Our goal: tune the biaxial strain in the (110) plane until the volume per atom of NaI (rock salt) comes to 33.60 Å³, to within 0.05 Å³. Each run is a PBEsol calculation done in VASP. The list of possible settings is short: 0, +0.8, +1.6 and +2.4 %. Nothing outside that list can be run.

Starting at +0.8 %, we get 32.97 Å³. The result is too low. It helps to recall that stretching a crystal usually gives it more volume. Following that, we try +1.6 %, which gives 33.29 Å³.

The linear estimate from the last two runs is about +2.38 %. We take +2.4 %, the nearest setting we have, which gives 33.63 Å³. This result is close enough to the target of 33.60 Å³, which ends the search.

To keep track, this is the full list of runs, in the order they were done.

\begin{tabular}{lr}
\hline
strain (\%) & volume per atom (Å³) \\
\hline
0.8 & 32.97 \\
1.6 & 33.29 \\
2.4 & 33.63 \\
\hline
\end{tabular}